## Band gap of SnS2 (CdI2 type) as a function of number of layers

The target is a band gap of 1.562 eV for SnS2 (CdI2 type), with a tolerance of 0.006 eV. The setting varied is number of layers, and each point is calculated with PBEsol+D3(BJ) in GPAW. The geometries come from a prior relaxation with r2SCAN+D3(BJ). Runs are restricted to 1, 2, 3 and 5 layers, with no intermediate settings possible.

We start at 2 layers and obtain 1.509 eV. With the value too low and only one point so far, the next calculation is placed at 5 layers, which yields 1.438 eV. The step went the wrong way, so we try the other side, at 1 layer, and obtain 1.560 eV. This meets the target within the tolerance, which ends the search.